Search over the strain along [1-100] under uniaxial stress for Bi3Te2Se (P3m1), target volume per atom 31.443 Å³, tolerance 0.020 Å³. Method LDA, program CP2K. Available settings for the runs: -4.5, -3, -1.5 and 0 %. No other values can be run.

First run at −1.5 %: 31.288 Å³. Value too low at this point. Because stretching a crystal usually gives it more volume, the correction points toward 0 %. Run at 0 %: 31.448 Å³. That meets the target 31.443 Å³ within tolerance. Search stopped after two runs. The interpolated setting for exactly 31.443 Å³ is about −0.05 %.